Finding the biaxial strain in the (001) plane that gives KNaGeF6 (F-43m) the wanted minimum direct gap

Here the target is a minimum direct gap of 6.029 eV for KNaGeF6 (F-43m), within 0.004 eV, and the quantity we vary is the biaxial strain in the (001) plane. Calculations are done with PBEsol in VASP. Keep in mind that calculations are available only at -1.5, -1, -0.5 and 0 %, so the answer has to be one of these settings.

The calculation at 0 % comes out at 5.947 eV. A value that is too low at an extreme setting leaves only one direction open. Accordingly, -1 % was examined next, and it gave 6.000 eV. Drawing a straight line through the last two results, we expect the target at about -1.55 %. The nearest setting we can use is -1.5 %, and it gives 6.029 eV. The result lies within the tolerance, and we are done.